Selecting from crystals of space group P2/m by density

Which of 14 crystals of space group P2/m has a density of 5.32 g/cm³, within 0.20 g/cm³? We calculate the density one candidate at a time with PBEsol in VASP.

The mean atomic mass is known beforehand for every candidate, as the table shows.

| candidate | mean atomic mass (u) |
|---|---|
| Li4LaNbN4 | 31.6 |
| CaMgZn4As4 | 62.6 |
| SnPbTeSe | 133.1 |
| AlGaAg2O4 | 47.1 |
| Zr6HfVN8 | 55.6 |
| CsKPtC2 | 78.2 |
| HfTiMo2 | 104.6 |
| Al2NiCu | 44.1 |
| ZrTa5C6 | 89.0 |
| ScAlIn2N4 | 44.7 |
| GaAlP2 | 39.7 |
| BaSrBrN | 79.7 |
| Ag4OF | 77.7 |
| Y2ScBN4 | 36.2 |

We let earlier results guide the choice: for crystals of space group P2/m, the density is mostly higher where the mean atomic mass is higher.

The first candidate is Y2ScBN4, and its density comes out as 5.04 g/cm³. The value lies below the target, so the next candidate has a higher mean atomic mass: GaAlP2 at 39.7 u, giving 3.19 g/cm³. With GaAlP2, the value moves the wrong way, which shows that the mean atomic mass is not the only factor. We keep searching. We need a higher mean atomic mass and take CaMgZn4As4, with 62.6 u. It returns 5.30 g/cm³. The result satisfies the target 5.32 g/cm³, so the search ends here. It takes three runs.